Here we search 14 crystals of space group Pm for a longitudinal speed of sound of 3.4 km/s, to within 0.3 km/s. Each candidate is calculated in turn with PET-OMAD-S+D3(BJ), using UPET 0.3.1. Earlier calculations already give the mean nearest-neighbour distance of each candidate:

| candidate | mean nearest-neighbour distance (Å) |
|---|---|
| In6SbAs4P | 2.5937 |
| ZrSi7C8 | 1.8848 |
| Mg3Zn4CdS8 | 2.3368 |
| Zr3HfPb4S12 | 2.5609 |
| AlInBiP | 2.5108 |
| Si7PbC8 | 1.8892 |
| TiSiGeN4 | 1.7881 |
| Si7SnC8 | 1.8846 |
| Si7GeC8 | 1.8779 |
| Ga4In4As7P | 2.4644 |
| Cs4Pb4BrCl11 | 2.9221 |
| MgZn2CdSe4 | 2.4541 |
| Al3GaSb2As2 | 2.4801 |
| Al2In4B2Sb3As5 | 2.3488 |

Previous results for crystals of space group Pm point to a simple pattern. Where the mean nearest-neighbour distance is larger, the longitudinal speed of sound is mostly lower, and the search follows that.

The search opens with MgZn2CdSe4, and the result is 4.1 km/s. Above target. Next is Zr3HfPb4S12, chosen for its larger mean nearest-neighbour distance (2.5609 Å), and it gives 3.5 km/s. This crystal fits the target, and the search ends here.